For LaFe2AsN (Cmcm), the biaxial strain in the (100) plane required to bring the density to 7.893 g/cm³, within 0.010 g/cm³, was established by a series of PBEsol calculations with VASP. The search is limited to the values -1, 0, +1 and +2 %, at which calculations can be performed.

A first run at 0 % gave 8.067 g/cm³.
The value obtained so far was too high. Since stretching a crystal usually lowers its density, the search moved to +2 %, which gave 7.891 g/cm³.
The deviation from the target of 7.893 g/cm³ is smaller than the tolerance, and the search was stopped at this point.